Calculations with PBEsol+D3 in SIESTA were used to determine at which biaxial strain in the (110) plane the in-plane stress of Ca6SiSnO2 (P4/mmm) came to 2.548 GPa, within 0.300 GPa. Only the settings -2.4, -1.2, +1.2 and +2.4 % were available for the runs.

Starting at +2.4 %, the first result was 3.286 GPa.

The value so far was too high. Since more stretching needs more tensile stress, the next run used +1.2 %, which gave 1.732 GPa.

No setting met the tolerance. The neighbouring settings +1.2 % and +2.4 % bracketed the target of 2.548 GPa, and the nearer result came from +2.4 %, at 3.286 GPa. Linear interpolation between them placed the target at about +1.8 %.